This record asks which of 11 crystals that contain gallium has an effective electron mass of 0.084 mₑ, to within 0.020 mₑ. The effective electron mass is calculated for one candidate at a time with LDA in CP2K. Values of minimum direct gap from earlier calculations are listed for every candidate below.

```
candidate,minimum direct gap (eV)
Al2GaBN4 (Pmm2),3.00
Al2Ga2SbAs3 (Pm),0.69
AlGa2InSb4 (Pm),0.30
Sc2GaIn2N5 (Imm2),1.23
Ga2InP3 (I-4m2),1.09
Al2GaIn2Sb5 (Imm2),0.43
Sc2Al2GaSb5 (Imm2),0.72
Ga4Sb2AsP (I-4),0.52
AlGa2In2As5 (Cm),0.30
GaB3As2N2 (Pmm2),1.12
AlGa2SbAs2 (Cm),0.61
```

Earlier results for crystals that contain gallium show that those with a larger minimum direct gap mostly have a larger effective electron mass, and this guided the choice of candidates.

1. The search begins with AlGa2SbAs2, whose effective electron mass comes out at 0.048 mₑ.
2. As the result falls short of the target, the next candidate has a larger minimum direct gap. Sc2Al2GaSb5 (0.72 eV) yields 0.802 mₑ.
3. To bring the value down, a candidate with a smaller minimum direct gap is needed. Al2Ga2SbAs3, whose minimum direct gap is 0.69 eV, gives 0.083 mₑ.

The result for Al2Ga2SbAs3, 0.083 mₑ, satisfies the target, and the search ends after three runs.